Target volume per atom for V2O5 (P2_1/m): search over the strain along [100] under uniaxial stress

This section finds the strain along [100] under uniaxial stress that gives V2O5 (P2_1/m) a volume per atom of 11.291 Å³. The tolerance is 0.010 Å³. PET-MAD-S 1.6+D3(BJ) calculations in UPET are used. Calculations can be done at -1.2, 0, +1.2 and +2.4 % only.

The search begins at 0 %, which gives 11.201 Å³. The last result is too low, and stretching a crystal usually gives it more volume. The next setting is +1.2 %. It yields 11.286 Å³. This lies within the tolerance. The search stops here, after two runs.